Task: among 13 crystals of space group P1, find one with a formation energy of −2.074 eV/atom, within 0.100 eV/atom. Each candidate is calculated separately with PBE in Quantum ESPRESSO. Before starting, look at the volume per atom of the candidates, which earlier calculations provide:

| candidate | volume per atom (Å³) |
|---|---|
| Al7SbAs3P3 | 23.134 |
| Al7Sb3AsP3 | 24.791 |
| WO3 | 16.169 |
| SiGeSn2O8 | 18.785 |
| Ge2BiSbTe5 | 32.963 |
| LaYTa2O8 | 12.558 |
| NbVZnCdO7 | 14.582 |
| TaNbP2 | 15.947 |
| Zr2HfGeO8 | 11.545 |
| ScInSiGeO7 | 12.588 |
| ZnBe10CdO12 | 8.108 |
| Al7Sb2As2P3 | 23.949 |
| ZrSi2GeN4O2 | 14.350 |

For crystals of space group P1, the volume per atom and the formation energy mostly rise together in earlier results, with a larger volume per atom going with a higher formation energy. The choice below follows this.

The first candidate is ZnBe10CdO12, with a formation energy of −2.358 eV/atom.

Since the result is too low, we pick a crystal with a larger volume per atom, namely Zr2HfGeO8 (11.545 Å³), and get −2.936 eV/atom.

Against the rule of thumb, Zr2HfGeO8 takes the result further from the target. Clearly volume per atom is not the only factor, and the search continues. Since the result is too low, we pick a crystal with a larger volume per atom, namely WO3 (16.169 Å³), and get −2.120 eV/atom.

This crystal matches the target of −2.074 eV/atom within the tolerance, so it is the one we were looking for.